Adjusting the strain along [1-100] under uniaxial stress to obtain a given minimum direct gap in SrCaO2 (P-6m2)

This section describes how I searched for the strain along [1-100] under uniaxial stress at which the minimum direct gap of SrCaO2 (P-6m2) equals 3.23 eV within 0.01 eV, with calculations at the PBE+D3 level in CP2K 2026.2. Only -1, 0, +1 and +2 % can be used as settings.

A first run at 0 % results in 3.33 eV. The value is too high. Since one run alone does not indicate the direction, I tried -1 % next and obtained 3.37 eV. A linear estimate from the last two points gives about +2.5 %, so I chose the nearest available setting, +2 %. This yields 3.23 eV. That is close enough to the target of 3.23 eV, and no further runs were needed.